At which biaxial strain in the (0001) plane does the minimum direct gap of Mg2AsCl (P3m1) reach 1.282 eV, within 0.020 eV? We answer this with calculations using PBE+D3(BJ) in SIESTA. Runs are available at -2.4, -1.2, 0, +1.2 and +2.4 % and at no other settings.

A first calculation at 0 % yields 1.367 eV. Since the value is too high and one run gives no direction, we probe at +2.4 %. This gives 1.480 eV. The last step went the wrong way, so we go to the other side, to -2.4 %. This gives 1.145 eV. The runs at -2.4 % and 0 % fall on either side of the target. We therefore try -1.2 %, which lies between them, and get 1.271 eV. This is within the tolerance of the target, so the search ends here after four runs.